## Tuning the mean nearest-neighbour distance of In4Sb2PN (R3m) by biaxial strain in the (0001) plane

At what biaxial strain in the (0001) plane is the mean nearest-neighbour distance of In4Sb2PN (R3m) equal to 2.517 Å, within 0.001 Å? We answer with MACE-MPA-0 runs in MACE. We may compute the crystal at -3, -1.5, 0, +1.5 and +3 % and at no other setting.

A first run at 0 % yields 2.522 Å.
So far the result is too high, and stretching a crystal usually moves its atoms apart. This points to −1.5 %, which gives 2.517 Å.
Close enough to 2.517 Å, within the tolerance. Done.